# Matching a wanted maximum zone-centre phonon frequency without LO shift within crystals of space group I-4m2

We have 13 crystals of space group I-4m2 and want one whose maximum zone-centre phonon frequency without LO shift is 274.5 cm⁻¹, give or take 30.0 cm⁻¹. The maximum zone-centre phonon frequency without LO shift is calculated with MACE-MPA-0 in MACE, one candidate at a time.

The table below collects the mean nearest-neighbour distance of each candidate, taken from earlier calculations.

```
candidate,mean nearest-neighbour distance (Å)
TaAl2Ni,2.6816
YAl2InN4,2.0433
CeCuAgGe2,2.6651
FeCoPt2,2.6711
Na2LaNdO4,2.4226
Li2LaNdO4,2.3443
MnCdTeSe,2.6726
K2LaNdO4,2.4249
Al4GaSb2As3,2.5379
HfGe2SnO8,1.8258
ZrHfSi2O8,1.7254
MgZn4S5,2.3724
VMnN,1.9455
```

Previous calculations on crystals of space group I-4m2 show a pattern: where the mean nearest-neighbour distance is larger, the maximum zone-centre phonon frequency without LO shift is mostly lower. This steers our choice. Our first calculation, for MgZn4S5, gives 372.4 cm⁻¹. The value is too high, so we went for Al4GaSb2As3, which has a larger mean nearest-neighbour distance of 2.5379 Å. It gives 333.7 cm⁻¹. The result is above the target, so the next pick has a larger mean nearest-neighbour distance. That is CeCuAgGe2, with 2.6651 Å, and it gives 234.6 cm⁻¹. Here is where things stand: no remaining candidate has a mean nearest-neighbour distance between 2.5379 Å and 2.6651 Å, which is the window the results and the search rule point to. The nearest value we found was 234.6 cm⁻¹, for CeCuAgGe2. That closes the search.